Control of volume per atom in MgZnCd2O4 (P3m1) by biaxial strain in the (10-10) plane

This study identifies, by calculation, the biaxial strain in the (10-10) plane required for the volume per atom of MgZnCd2O4 (P3m1) to equal 14.71 Å³ within 0.03 Å³. All runs use PBE as implemented in SIESTA. The search is restricted to the discrete settings -2.4, -1.2, 0, +1.2 and +2.4 %.

The search begins at -2.4 %, where the value is 14.44 Å³. The result to date is too low. It is established that stretching a crystal usually gives it more volume, so the search continues with -1.2 %, for which a value of 14.59 Å³ is obtained. The last two runs, joined by a straight line, indicate a setting of about -0.2 %. The nearest available choice is 0 %, returning 14.72 Å³. The result agrees with 14.71 Å³ to within the tolerance, so the search ends here, after three runs in total.